For In2ICl (Amm2), the biaxial strain in the (001) plane is varied until the band gap comes to 1.17 eV within 0.01 eV, with each run calculated by rVV10 in Quantum ESPRESSO. Runs are possible only at the following settings: 0, +1.2, +2.4 and +3.6 %.

A first run at +3.6 % comes out at 1.27 eV. Starting from an end setting gave a result that is too high. The search therefore proceeds in the one direction left open, to +2.4 %, where the result is 1.20 eV. Not far enough yet. Continuing in the same direction to 0 % gives 1.08 eV. With the target between the values at 0 % and +2.4 %, a run at +1.2 % follows, giving 1.13 eV. Neither +1.2 % nor +2.4 % is close enough, although these neighbouring settings give results on either side of 1.17 eV. Of the two, +2.4 % is closer, at 1.20 eV. A linear estimate between them reaches the target at roughly +1.9 %.